For Ta2Si (I4/mcm), we search for the biaxial strain in the (100) plane that gives a density of 13.20 g/cm³ within 0.02 g/cm³. The runs use MACE-MPA-0 in MACE 0.3.16. Calculations are available only at -1, 0, +1 and +2 %.

A first run at +2 % yields 13.06 g/cm³.

The current result is too low. It is known that stretching a crystal usually lowers its density. The search therefore moves to +1 %, which gives 13.19 g/cm³. The result lies within the tolerance. The search ends after two runs.